Our aim is a minimum direct gap of 1.44 eV for SnO2 (rutile), within 0.03 eV. The setting to vary is the pressure, and each run is a WC calculation in Elk. The geometries used here come from an earlier relaxation with PBEsol. Runs can be done at 0, 4, 8 and 12 GPa, but not at any setting in between or beyond.

Our starting point is 0 GPa, which gives 0.86 eV. The first run used the setting at one end of the range, and its value came out too low. That leaves only settings on one side, so the next run uses 4 GPa. It gives 1.06 eV. A straight line through the last two runs reaches the target at about 11.6 GPa. The nearest available setting is 12 GPa, which gives 1.45 eV. This lies within the tolerance, and we stop here after three runs.

All runs from this study are collected in the following table, from first to last.

<table>
<tr><th>pressure (GPa)</th><th>minimum direct gap (eV)</th></tr>
<tr><td>0</td><td>0.86</td></tr>
<tr><td>4</td><td>1.06</td></tr>
<tr><td>12</td><td>1.45</td></tr>
</table>